Finding a suitable formation energy among crystals of space group P6_3/mmc

The question addressed here is which of 12 crystals of space group P6_3/mmc reaches a formation energy of -2.68 eV/atom, allowing a deviation of 0.05 eV/atom. Candidates were calculated singly with PBE in VASP.

Values of the mean nearest-neighbour distance from earlier calculations are available for all candidates and are shown in the table.

```
candidate,mean nearest-neighbour distance (Å)
ZnPb3,3.3669
Co2Mo,2.4443
AlInS3,2.4418
ScGaO3,1.9923
Ti3AlC2,2.2354
InCoO3,1.9759
V3Ga,2.6311
Ti2GaB,2.3651
LaVGe3,2.6704
Ti2InC,2.3568
GaInS3,2.4815
TiZn2,2.6345
```

In earlier results for crystals of space group P6_3/mmc, crystals with a larger mean nearest-neighbour distance have mostly shown a higher formation energy. This observation is used to choose among the candidates.

1. A first calculation on GaInS3 yields -0.46 eV/atom.
2. The value lies above the target. ScGaO3, whose mean nearest-neighbour distance is smaller at 1.9923 Å, is therefore calculated next and gives -2.68 eV/atom.

Since the value is within the tolerance, this crystal is identified as the one sought, and no further candidates need to be examined.